## Finding the strain along [100] under uniaxial stress that gives LiMnTeSe (Cm) a set mean nearest-neighbour distance

The strain along [100] under uniaxial stress is sought at which the mean nearest-neighbour distance of LiMnTeSe (Cm) comes to 2.5007 Å (tolerance 0.0006 Å). Method: PBEsol in VASP. Runs are possible only at -3, -1.5, 0, +1.5 and +3 %.

A first run at -1.5 % yields 2.5029 Å. The value is too high. Since stretching a crystal usually moves its atoms apart, the next setting is -3 %, which gives 2.5003 Å. This matches 2.5007 Å within the tolerance. The search ends after two runs. Interpolated, the value 2.5007 Å itself lies at about -2.77 %.